At which share of P replaced by As does CdGeP2 (I-42d) reach a density of 4.655 g/cm³, within 0.050 g/cm³? HSE06 calculations in the unnamed plane-wave code answer this. Only the settings 0, 25, 50, 75 and 100 % are available for runs.

Start at 50 %, which gives 5.061 g/cm³.

This is too high. To find the direction, a second run at 25 % gives 4.820 g/cm³.

Drawing a straight line through the last two results gives roughly 8 %. The closest setting, 0 %, yields 4.558 g/cm³.

No setting meets the tolerance. 0 % and 25 % are neighbours whose results bracket 4.655 g/cm³, and the closer one is 0 % (4.558 g/cm³). Linear interpolation puts the target near 9 %.